## Finding the share of In replaced by Al that gives Ga2In4TeSe5 (single layer) a chosen film height

At which share of In replaced by Al does the film height of Ga2In4TeSe5 (single layer) come to 5.344 Å, within 0.020 Å? The following runs with PBEsol in GPAW settle this. Calculations are available only at the following settings: 0, 12.5, 62.5, 75 and 100 %.

At 12.5 %, the first calculation gives 5.404 Å.

The value is too high. With only one run we cannot tell the direction, so we try 75 % next and get 5.197 Å.

The target is bracketed by the runs at 12.5 % and 75 %. A run at 62.5 %, in between, gives 5.339 Å.

The result is within the tolerance, which ends the search.

If one interpolates between the runs, 5.344 Å itself falls at about 58.7 %.